Among 11 crystals with the rock-salt structure, a crystal with a maximum zone-centre phonon frequency without LO shift of 264.89 cm⁻¹ within 10.00 cm⁻¹ is sought. The maximum zone-centre phonon frequency without LO shift is obtained for one candidate after another from r2SCAN+D3(BJ)-ATM calculations in the unnamed plane-wave code.

For all candidates, the mean atomic mass is available in advance, as given in the following table.

```
candidate  mean atomic mass (u)
KF                        29.05
NaBr                      51.45
ZnO                       40.69
NaCl                      29.22
CaSe                      59.52
NaH                       12.00
NaI                       74.95
MgO                       20.15
NaF                       20.99
SrO                       51.81
MgS                       28.18
```

Among crystals with the rock-salt structure, a higher mean atomic mass has in earlier results mostly gone with a lower maximum zone-centre phonon frequency without LO shift. The choice of candidates is guided accordingly. The first candidate is NaI, whose maximum zone-centre phonon frequency without LO shift comes out as 124.77 cm⁻¹. With the result too low, a candidate with a lower mean atomic mass is selected, namely SrO at 51.81 u. It yields 219.52 cm⁻¹. The linear estimate based on the last two results corresponds to a mean atomic mass of approximately 40.73 u. The next candidate is therefore ZnO, with 40.69 u, which gives 247.70 cm⁻¹. Using a linear estimate from the last two results, the target corresponds to a mean atomic mass of about 33.91 u. NaCl is closest with 29.22 u, and its calculation yields 182.54 cm⁻¹. The calculation for NaCl runs against the rule of thumb, moving the result away from the target. Other influences besides the mean atomic mass must be present. The search continues. To raise the result, the next crystal has a lower mean atomic mass: NaF, at 20.99 u. Its calculation gives 270.23 cm⁻¹. The crystal sought has thus been found after five runs.